Which pressure gives BaRuO3 (cubic perovskite) the density we want

The task is to find the pressure at which BaRuO3 (cubic perovskite) has a density of 7.671 g/cm³, within 0.020 g/cm³. I use PBEsol calculations in the unnamed code for it. Keep in mind that the setup allows 0, 2, 4, 6 and 8 GPa and nothing else.

The first run, at 0 GPa, gives 7.594 g/cm³. The value so far is too low. Since pressure raises the density, I move to 2 GPa, which gives 7.676 g/cm³. This meets the target 7.671 g/cm³ within the tolerance, so no further runs are needed.